The goal is an elastic constant C12 of 116 GPa, with a tolerance of 3 GPa. We go through 12 crystals of space group F-43m that contain silicon one at a time and calculate the elastic constant C12 with MACE-MPA-0 in MACE 0.3.16.

For each candidate, earlier calculations supply the formation energy, shown in the table that follows.

| candidate | formation energy (eV/atom) |
|---|---|
| MnCoRuSi | −0.422 |
| HfSiO4 | −3.190 |
| FeCoRuSi | −0.323 |
| SiCO4 | −1.835 |
| SnSiO4 | −2.126 |
| ZrSiO4 | −3.062 |
| Mg4SiPbO8 | −2.444 |
| TiSiO4 | −3.044 |
| MnAlNiSi | −0.369 |
| SiGe6O8 | −1.644 |
| Mg4SiGeO8 | −2.685 |
| MnFePdSi | −0.256 |

The choice follows a trend in earlier results for crystals of space group F-43m that contain silicon: where the formation energy is higher, the elastic constant C12 is mostly higher as well.

First, we calculate FeCoRuSi and obtain 194 GPa. This is too high, so the next candidate has a lower formation energy: Mg4SiGeO8, at −2.685 eV/atom. It gives 101 GPa. A linear estimate from the last two results points to a formation energy near −2.304 eV/atom. The closest remaining candidate is Mg4SiPbO8, at −2.444 eV/atom, and it yields 108 GPa. We next calculate SnSiO4, whose formation energy of −2.126 eV/atom lies nearest to the estimate of about −2.169 eV/atom from a straight line through the last two results. It gives 93 GPa. The result for SnSiO4 moves away from the target, against the rule of thumb, so the formation energy does not decide the outcome alone. The search continues. To bring the result up toward the target, we choose a higher formation energy: SiGe6O8 with −1.644 eV/atom, giving 41 GPa. The result for SiGe6O8 increases the distance to the target, against expectation from its formation energy. The search proceeds with other candidates. Since the value is too low, the next choice is MnAlNiSi, with a higher formation energy of −0.369 eV/atom. The calculation returns 118 GPa. The search therefore ends with this crystal as the one sought.